## Targeting a prescribed electron affinity of CdPbTeSe (P3m1) via the thickness of a film with (11-20) faces

At which thickness of a film with (11-20) faces does CdPbTeSe (P3m1) attain an electron affinity of 3.566 eV (tolerance 0.020 eV)? This is addressed with HSEsol calculations performed in VASP 6.6.1. All structures had been relaxed with PBEsol prior to these calculations. Calculations are available only at the following settings: 4.6, 6.9, 9.2 and 11.6 Å.

The first run, at 9.2 Å, gives 3.347 eV.
Too low. To determine the trend, a second run is made at 6.9 Å, yielding 3.258 eV.
Since the previous step increased the deviation, the next setting is 11.6 Å, on the other side, with 3.557 eV.
This lies within the tolerance, and the search ends.